Out of 8 crystals of space group Pmm2 that contain carbon, I wanted one whose Young's modulus came to 119.53 GPa within 9.00 GPa. I ran PET-MAD-S 1.6 calculations in UPET, one candidate after another.

The table below lists the formation energy of each candidate, taken from earlier calculations.

```
candidate  formation energy (eV/atom)
WMoSiC                          0.010
NbWSiC                         -0.118
TaNb3C4                        -0.597
VWC2                           -0.300
Si5Ge2C5                        0.371
Sn5C3                           0.789
NbMo3C2N2                      -0.539
Si3GeSnC3                       0.160
```

For crystals of space group Pmm2 that contain carbon, a higher formation energy had mostly gone with a lower Young's modulus in earlier results. I chose candidates with that in mind. First I calculated TaNb3C4. Its Young's modulus was 444.07 GPa. Since the value was too high, I went for Si5Ge2C5, with a higher formation energy of 0.371 eV/atom. It came out at 230.81 GPa. The result was above the target, so the next candidate needed a higher formation energy. I chose Sn5C3 (0.789 eV/atom), which gave 117.88 GPa. The result was within the tolerance, so the search among the crystals ended here after three runs.